### Tuning the volume per atom of Zr3Ta3Ga4 (Amm2) by biaxial strain in the (001) plane

Calculations with PET-OMat-S in UPET are used to find at which biaxial strain in the (001) plane the volume per atom of Zr3Ta3Ga4 (Amm2) equals 18.69 Å³, within 0.04 Å³. Calculations are available only at -1.6, -0.8, 0, +0.8 and +1.6 %.

The search begins at 0 %, which gives 18.28 Å³.

So far the value is too low. It is known that stretching a crystal usually gives it more volume, and this points to +0.8 % as the next setting. The calculation there gives 18.48 Å³.

The last two runs, joined by a straight line, point to about +1.64 %. The nearest setting on offer is +1.6 %. It gives 18.67 Å³.

The target is reached within the tolerance, and the search finishes here.